The problem is to find the share of Hg replaced by Sb at which the lattice parameter a of HgTe (zinc blende) reaches 6.882 Å, within 0.010 Å. Calculations with MACE-MPA-0 in MACE are used to answer it. Calculations are available only at the following settings: 0, 6.25, 12.5 and 25 %.

At 0 %, the initial run gives 6.669 Å. The first run was placed at one end of the range of settings, and its result came out too low. Only settings on one side are left to try, so the search moves to 6.25 %, which gives 6.722 Å. A linear estimate from the last two results places the target near 25.1 %. We therefore run at 25 %, the nearest setting available, and obtain 6.885 Å. This value is close enough to 6.882 Å, and the search is complete after three runs.

The runs described above are collected in the following table, in the order in which they were carried out.

| share replaced (%) | a (Å) |
|---|---|
| 0 | 6.669 |
| 6.25 | 6.722 |
| 25 | 6.885 |